**Finding the biaxial strain in the (001) plane that gives Al4AsP3 (Amm2) a target band gap**

The aim of this search is to find the biaxial strain in the (001) plane at which the band gap of Al4AsP3 (Amm2) reaches 2.388 eV, within 0.020 eV. Each run is a PBE0@PBE calculation in GPAW 26.7.0. Before these calculations, the structures had been relaxed with a different method, LDA. Only the settings -3.6, -2.4, -1.2 and 0 % can be computed.

Starting at 0 %, the calculation returns 2.637 eV. With the first run at the edge of the available settings already too high, the search can only continue in one direction. It proceeds to -2.4 %, where the result is 2.387 eV. That is close enough to the target of 2.388 eV, and the search stops after two runs. From an interpolation between the calculated runs, the value of exactly 2.388 eV corresponds to about -2.39 %.